## Searching crystals of space group Pmma for a target density of states near the Fermi level

The task: find one of 13 crystals of space group Pmma whose density of states near the Fermi level is 0.186 states/eV per atom, within 0.020 states/eV per atom. We calculate candidates one by one with r2SCAN in VASP.

Earlier calculations give the mean nearest-neighbour distance of each candidate. The table lists them.

| candidate | mean nearest-neighbour distance (Å) |
|---|---|
| BaCuO2 | 2.126 |
| TiPtSi2 | 2.526 |
| ZrHfN2 | 2.276 |
| AlMoN2 | 2.061 |
| NbMoN2 | 2.200 |
| HfPtSi2 | 2.545 |
| GeC | 1.923 |
| ZrTaN2 | 2.242 |
| GeSn | 2.599 |
| NbHg | 2.899 |
| NbWCN | 2.163 |
| ZrPtSi2 | 2.551 |
| RhW | 2.709 |

Earlier data on crystals of space group Pmma show a trend. Those with a larger mean nearest-neighbour distance mostly also have a higher density of states near the Fermi level. We let this trend guide the search.

1. First we calculate HfPtSi2. We get 0.431 states/eV per atom.
2. We need a lower value, so we move to a smaller mean nearest-neighbour distance. NbMoN2 has 2.200 Å and gives 0.441 states/eV per atom.
3. Here the guide does not hold. NbMoN2 moves away from the target, so the mean nearest-neighbour distance is not the whole story. We go on. We need a lower value, so we move to a smaller mean nearest-neighbour distance. GeC has 1.923 Å and gives 0.188 states/eV per atom.

This crystal meets the target. No further calculation is needed.